# Determination of the biaxial strain in the (0001) plane at which MgZn7Se2S6 (P3m1) attains a specified strain normal to the plane

At which biaxial strain in the (0001) plane does the strain normal to the plane of MgZn7Se2S6 (P3m1) come to 0.897 %, to within 0.200 %? This is answered here by PET-OMat-S calculations using UPET. Only the settings -3, -1.5, +1.5 and +3 % can be used for runs.

A first calculation is made at +1.5 %, with the result -0.881 %. The current value being too low, the next setting is taken on the side indicated by the fact that a crystal that is stretched in a plane usually gets thinner across it. At -3 %, 1.883 % is found. From a straight line through the two latest points, the target is expected at about -1.4 %. A run at -1.5 %, the nearest possible setting, gives 0.921 %. The run at -1.5 % gives 0.921 %, which satisfies the target. In all, three runs were required.